Here there are 15 crystals of space group I-4m2, and the goal is the one whose transverse speed of sound comes to 2.586 km/s, within 0.100 km/s. Each candidate is calculated separately with PBEsol, using the unnamed code. For every candidate the mean atomic mass is already known, and here it is:

| candidate | mean atomic mass (u) |
|---|---|
| AlCuPt2 | 120.17 |
| ZrHf2NbN4 | 74.64 |
| Zr2HfTiN4 | 58.10 |
| Al5As2P3 | 37.77 |
| LuScAs2O8 | 41.48 |
| LuTaSi2O8 | 45.01 |
| CaCoNiSn2 | 79.02 |
| Hf4CN2 | 107.71 |
| LaTaSiGeO8 | 45.71 |
| TiMoN | 52.61 |
| TiTa2NbGe4 | 99.15 |
| In2CuBiSe2 | 110.02 |
| HfTi2TaN4 | 63.90 |
| HfPtRuSi2 | 106.16 |
| Ga5In3Sb8 | 104.20 |

We lean on earlier results for crystals of space group I-4m2 here, which show that those with a higher mean atomic mass mostly have a lower transverse speed of sound.

Our first pick is In2CuBiSe2. It comes out at 1.509 km/s. We're below the target, so we pick ZrHf2NbN4, whose mean atomic mass of 74.64 u is lower. That gives 3.853 km/s. Drawing a straight line through the last two points, the target should sit near a mean atomic mass of 93.76 u. The closest remaining candidate is TiTa2NbGe4, at 99.15 u, which gives 2.518 km/s. With that result, close to 2.586 km/s, this crystal is the one the search was looking for.